A crystal with a minimum direct gap of 7.45 eV, within a tolerance of 0.20 eV, is sought among 9 crystals with the rock-salt structure. Calculations are performed one crystal at a time, with HSE06@PBE in GPAW. All structures were relaxed beforehand with PBE, and these geometries were kept for the present calculations.

The mean atomic mass is known for all candidates, as shown in the table.

```
candidate,mean atomic mass (u)
NaCl,29.2
CsCl,84.2
KCl,37.3
KBr,59.5
RbCl,60.5
LiCl,21.2
AgBr,93.9
TlBr,142.1
CsF,76.0
```

For crystals with the rock-salt structure, earlier results indicate that the minimum direct gap is mostly smaller where the mean atomic mass is higher. The candidates are chosen on this basis.

The search begins with RbCl, giving 6.12 eV. As the last result is too low, NaCl, with a lower mean atomic mass (29.2 u), was calculated next and gave 6.28 eV. Being below the target, the result points to a lower mean atomic mass. For LiCl (mean atomic mass 21.2 u), the calculation gave 7.55 eV. With this result inside the tolerance, the search among the crystals was concluded after three runs.